This search targets a maximum zone-centre phonon frequency without LO shift of 543.9 cm⁻¹ (within 20.0 cm⁻¹) among 14 crystals that contain molybdenum. I calculate candidates one by one with PET-OMAD-S in UPET 0.3.1. The mean atomic mass is already known for every candidate and is listed below.

```
candidate   structure  mean atomic mass (u)
YMo4N5         P4/mmm                  54.3
Ba3Mo2O7       I4/mmm                  59.7
TiMo2N3          P2/m                  47.0
TaMoC2           Imm2                  75.2
CaMoS4         I4_1/a                  44.0
Ti3Mo5CN7          Cm                  45.8
NbMoSi          P-62m                  72.3
V2WMoSi8         Cmm2                  50.5
ZrHf2MoSi8       C222                  64.1
PtMo6Si          Pm-3                  99.9
TiMoN2          P-3m1                  43.0
TaW2Mo           Pmmm                 161.1
TiMo4            Fmmm                  86.3
TiMo3N4          C2/m                  49.0
```

I guide the selection by a trend seen in earlier results for crystals that contain molybdenum: a higher mean atomic mass mostly comes with a lower maximum zone-centre phonon frequency without LO shift. A first calculation for NbMoSi yields 453.5 cm⁻¹. The result falls short of the target. I therefore choose Ba3Mo2O7, whose mean atomic mass is lower at 59.7 u, and obtain 550.0 cm⁻¹. The value agrees with 543.9 cm⁻¹ within the tolerance, so this crystal is the answer to the search.